**LaCoO3 (Imma): biaxial strain in the (010) plane required for a given volume per atom**

For LaCoO3 (Imma), the biaxial strain in the (010) plane giving a volume per atom of 10.59 Å³, to within 0.02 Å³, was sought through a series of calculations with PBEsol in GPAW 26.7.0. Only the settings -4.5, -3, -1.5 and 0 % were open to calculation.

A first calculation at 0 % yielded 10.98 Å³. The value so far was too high. Since stretching a crystal usually gives it more volume, the next run used -1.5 %, which gave 10.84 Å³. A linear estimate from the last two runs gave about -4.2 %, and the calculation was therefore made at -4.5 %, the nearest setting, yielding 10.58 Å³. The target of 10.59 Å³ was thereby met within the tolerance, and the search ended after three runs.

The runs described above are listed below in the order in which they were made.

\begin{tabular}{lr}
\hline
strain (\%) & volume per atom (Å³) \\
\hline
0 & 10.98 \\
-1.5 & 10.84 \\
-4.5 & 10.58 \\
\hline
\end{tabular}